Using r2SCAN in VASP, we look for the biaxial strain in the (100) plane that gives SrSnO3 (Imma) a median optical transition energy of 9.28 eV, within 0.04 eV. Only a discrete set of settings can be examined here, namely -2, -1, 0, +1 and +2 %.

A first calculation at -1 % yields 9.68 eV. This is too high, and a single run does not tell us in which direction to move, so a second run is made at +1 %. It gives 9.30 eV. The result meets the target of 9.28 eV within the tolerance, which ends the search after two runs.